**Finding the pressure that gives CaHfAl2O6 (R32) a specified volume per atom**

For CaHfAl2O6 (R32), the pressure is sought at which the volume per atom equals 9.329 Å³ within a tolerance of 0.020 Å³. The calculations are done with r2SCAN in VASP 6.6.1. Runs are possible at 0, 2.5, 5, 7.5 and 10 GPa, and at no intermediate or other setting.

Starting at 0 GPa, the calculation gives 9.755 Å³.

It is known that pressure lowers the volume per atom. As the value so far is too high, the next setting lies on the side this indicates, and the run at 2.5 GPa gives 9.636 Å³.

A linear estimate from the last two results places the target at about 8.9 GPa. The closest setting available, 10 GPa, gives 9.327 Å³.

This meets the target: at 10 GPa, the result is 9.327 Å³, after three runs in total.